This section concerns the biaxial strain in the (010) plane needed for the minimum direct gap of Si2GeO6 (C222) to reach 7.38 eV, within a tolerance of 0.01 eV. I ran mBJ calculations in VASP 6.6.1 at successive settings. The crystal structures were relaxed beforehand with r2SCAN. Calculations can be carried out only at the following settings: -2, -1, 0, +1 and +2 %.

My first run used 0 % and gave a value of 7.44 eV. The result is too high, but one point cannot show the direction of change, so I added a run at -2 %. This gave 7.49 eV. A linear estimate from the last two runs places the target near +2.4 %. I therefore ran at +2 %, the closest setting available, and obtained 7.27 eV. With the target enclosed by the runs at 0 % and +2 %, the next calculation used +1 % and yielded 7.37 eV. With this value inside the tolerance, I stopped the search after four runs in total.